The mean nearest-neighbour distance of Ge3N4 (P6_3/m) as a function of biaxial strain in the (0001) plane

We want to find the biaxial strain in the (0001) plane at which Ge3N4 (P6_3/m) has a mean nearest-neighbour distance of 1.79 Å, to within 0.01 Å. The calculations use PBEsol in VASP 6.6.1. Only the settings -4.5, -3, -1.5 and 0 % can actually be computed here.

The first run, at 0 %, gives 1.84 Å. So far the result is too high. We know that stretching a crystal usually moves its atoms apart. That points us to −3 %, and this run gives 1.81 Å. The last two runs, joined by a straight line, point to roughly −5.0 %. We take −4.5 %, the nearest option, which gives 1.79 Å. This is within the tolerance, and no further runs are needed.